Screening crystals that contain sodium for a target elastic constant C13

We look among 11 crystals that contain sodium for one with an elastic constant C13 of 88.0 GPa, within 0.5 GPa. The candidates are calculated one after the other with PBEsol, using VASP 6.6.1. Earlier calculations give the formation energy for every candidate, as set out in the following table.

```json
[
  {"candidate": "NaSbO3", "structure": "R-3", "formation energy (eV/atom)": -1.73},
  {"candidate": "Na3AsS3", "structure": "R3c", "formation energy (eV/atom)": -0.85},
  {"candidate": "BaNaTa2O6", "structure": "P4/mmm", "formation energy (eV/atom)": -2.89},
  {"candidate": "KNaAl2Ge2", "structure": "P4mm", "formation energy (eV/atom)": -0.19},
  {"candidate": "NaLi5P2", "structure": "P3m1", "formation energy (eV/atom)": -0.62},
  {"candidate": "NaIn2TlC2", "structure": "P-6m2", "formation energy (eV/atom)": 0.85},
  {"candidate": "Na2Mg2SbP", "structure": "P4mm", "formation energy (eV/atom)": -0.53},
  {"candidate": "NaMgSb", "structure": "P4/nmm", "formation energy (eV/atom)": -0.51},
  {"candidate": "Rb4KNaAu2O2", "structure": "P4/mmm", "formation energy (eV/atom)": -0.67},
  {"candidate": "NaCaP", "structure": "P-62m", "formation energy (eV/atom)": -0.80},
  {"candidate": "NaSbS2", "structure": "R-3m", "formation energy (eV/atom)": -0.68}
]
```

Among crystals that contain sodium, a higher formation energy has mostly gone together with a lower elastic constant C13 in earlier results, and this is used to choose among the candidates.

We start with NaMgSb. Its elastic constant C13 is 15.7 GPa.

That is too low, so the next candidate is a crystal with a lower formation energy: BaNaTa2O6, whose formation energy is -2.89 eV/atom. It gives 88.3 GPa.

Since this agrees with 88.0 GPa, the crystal sought has been found, after two runs.